Among 12 crystals that contain tellurium, we look for one whose maximum atomic spin moment is 4.35 μB, to within 0.10 μB. Each candidate is calculated separately with PBEsol, using VASP. From earlier calculations, the volume per atom of each candidate is already known. The values are listed below.

```
candidate   structure  volume per atom (Å³)
MnZnTe2          R-3m                22.119
MnIn2SnTe4      I-42m                29.111
MgMn3Te4        P-43m                31.329
FeGe2Te2Se       P3m1                22.042
KGdTe2           R-3m                34.954
CoPb2TeO6       Fm-3m                12.498
GaIn2FeTe6      P-6m2                29.560
AgMo2Te4       spinel                26.882
Fe2Cu2Te3S         C2                21.149
MnCdTe2            Cm                31.713
CrFeTeS          P3m1                16.168
VPt2Te2Se4       C2/m                21.879
```

For crystals that contain tellurium, earlier results suggest a simple trend: the volume per atom and the maximum atomic spin moment tend to rise together, so a larger volume per atom mostly means a larger maximum atomic spin moment. We let this trend guide the search.

We start the search with AgMo2Te4 and obtain 1.87 μB. That lies below the target, so we look for a larger volume per atom. The choice is KGdTe2, whose volume per atom is 34.954 Å³, and the result is 6.77 μB. A linear estimate gives a volume per atom of about 30.967 Å³. Among the remaining candidates, MgMn3Te4 comes closest at 31.329 Å³. It gives 4.29 μB. Since this falls within the tolerance, this crystal is the answer, found after three runs.